### Choice of biaxial strain in the (001) plane for a set maximum zone-centre phonon frequency without LO shift of Mg2ZnCdO4 (Pm)

Which biaxial strain in the (001) plane gives Mg2ZnCdO4 (Pm) a maximum zone-centre phonon frequency without LO shift of 594.03 cm⁻¹? The tolerance is 2.00 cm⁻¹. Runs with PBEsol in VASP settle this. Each run must use one of the settings -2, -1, 0, +1 and +2 %.

The search starts at 0 %. The value there is 583.17 cm⁻¹. The result is too low. A second point is needed to find the direction. At −2 % the value is 606.66 cm⁻¹.

The last two runs define a straight line. It meets the target at about −0.9 %. At −1 %, the nearest setting, the value is 594.59 cm⁻¹. The result matches the target of 594.03 cm⁻¹ within the tolerance. The search stops after three runs.